Among 16 crystals of space group Amm2, one with a transverse speed of sound within 0.10 km/s of 2.13 km/s is sought. Calculations are performed with PET-MAD-S 1.6 in UPET for a single candidate at a time.

Earlier calculations provide the volume per atom for every candidate, as given in the following table.

| candidate | volume per atom (Å³) |
|---|---|
| LiBC5 | 8.81 |
| In2Ag7Au2Sn | 19.12 |
| ZrTi2WSi8 | 14.59 |
| HfTiGe2 | 17.12 |
| CsRbSr2Cl6 | 33.43 |
| Al4As3P | 22.31 |
| VInPb2O6 | 14.30 |
| Th3AlGa2Rh3 | 20.40 |
| AlGaW2B2 | 11.46 |
| Si22SnC | 19.61 |
| WMoSiGe3 | 14.57 |
| Al4Sb3As | 27.83 |
| Nb6Si2CN3 | 13.01 |
| Al3In3Sb2AsP3 | 25.93 |
| Al2Ga2SbAs3 | 24.41 |
| Hf3Ti3Si4 | 16.60 |

For crystals of space group Amm2, earlier results indicate that the transverse speed of sound is mostly lower where the volume per atom is larger. This trend is used to choose the next candidate. In2Ag7Au2Sn is calculated first. Its transverse speed of sound is 1.25 km/s. As the result falls short of the target, the next candidate should have a smaller volume per atom. ZrTi2WSi8, at 14.59 Å³, is chosen and yields 3.88 km/s. A linear estimate from the two latest results gives a volume per atom of approximately 17.60 Å³. Of the candidates not yet calculated, HfTiGe2 lies nearest at 17.12 Å³, and it yields 2.07 km/s. The search among the crystals is therefore complete, with this crystal meeting the target of 2.13 km/s.